We determine the pressure at which the minimum direct gap of HC2 (P2_1/c) reaches 2.83 eV within 0.01 eV, using non-SCC DFTB+LJ calculations in DFTB+ 25.1. Geometry relaxation had been carried out with HSE06+D3 before these calculations. Within this study, simulations are restricted to 0, 2, 4 and 6 GPa.

At 0 GPa, the initial calculation yields 2.96 eV. An initial calculation at the limit of the range gave a value above the target. Only settings in one direction are therefore left, and 2 GPa follows with 2.89 eV. Following a straight line through the latest pair of runs points to roughly 3.7 GPa. The calculation at 4 GPa returns 2.83 eV. Agreement with the target of 2.83 eV is within the tolerance, which concludes the search after three runs.